Searching crystals that contain phosphorus for a wanted elastic constant C13

Using PET-MAD-S 1.6 in UPET, we calculate the elastic constant C13 of 13 crystals that contain phosphorus one by one until we find an elastic constant C13 of 56.6 GPa within 1.0 GPa. From earlier calculations we have the following values of mean nearest-neighbour distance for the candidates.

| candidate | structure | mean nearest-neighbour distance (Å) |
|---|---|---|
| Li2PbBiP | P4mm | 2.682 |
| CaAg4SbP | R3m | 2.761 |
| Al5SbAs3P | R3m | 2.456 |
| Ga5InP6 | P3m1 | 2.370 |
| Al2InAsP4 | P3m1 | 2.384 |
| Sr3P2O8 | R-3m | 1.760 |
| AlB5As2P4 | P3m1 | 1.969 |
| CdRuP2 | R3m | 2.307 |
| GaInP2 | P-4m2 | 2.425 |
| Al2GaP3 | P3m1 | 2.365 |
| Al7As6P | R3 | 2.431 |
| Al3SbPN | P3m1 | 2.182 |
| K3Li3AsP | R3m | 2.789 |

For crystals that contain phosphorus, earlier results suggest a simple rule: a larger mean nearest-neighbour distance usually means a lower elastic constant C13. We let this rule steer the search.

1. The first calculation, for Li2PbBiP, gives 21.6 GPa.
2. With the value too low, the next choice is AlB5As2P4, which has a smaller mean nearest-neighbour distance of 1.969 Å and gives 41.0 GPa.
3. As the value falls short of the target, the next candidate is chosen with a smaller mean nearest-neighbour distance. This is Sr3P2O8 (1.760 Å), which yields 55.9 GPa.

We have found the crystal we were looking for, after three runs.